Runs with MACE-MPA-0 in MACE are used to pin down the strain along [100] under uniaxial stress at which the volume per atom of HfTiV2O8 (Cmm2) equals 11.237 Å³, to within 0.020 Å³. Only -2.4, -1.2, 0, +1.2 and +2.4 % are on offer as run settings.

We begin at -1.2 %, which gives 10.967 Å³. Because stretching a crystal usually gives it more volume, and the current value is too low, +1.2 % is the setting to try next. It gives 11.154 Å³. A straight line through the last two runs reaches the target at about +2.3 %. The nearest setting available is +2.4 %, which gives 11.249 Å³. Inside the tolerance, so no further runs are needed. Three runs in all.